BeS (zinc blende): finding the right share of S replaced by O for a target electronic permittivity

What share of S replaced by O puts the electronic permittivity of BeS (zinc blende) at 3.15? Within 0.10 is good enough. We try settings one by one with PBEsol in the unnamed plane-wave code. The choices are 0, 25, 75 and 100 %. Those are the only settings we can run.

The first run is at 25 %, and it gives 5.27. That's too high. One run doesn't tell us which way to go. So we try 75 % next. It gives 3.94. Right direction, too small a step. Next is 100 %. Result: 3.14. This one is within the tolerance. So we are finished. It took three runs.

To sum up, here are all the runs in the order we made them.

| share replaced (%) | electronic relative permittivity |
|---|---|
| 25 | 5.27 |
| 75 | 3.94 |
| 100 | 3.14 |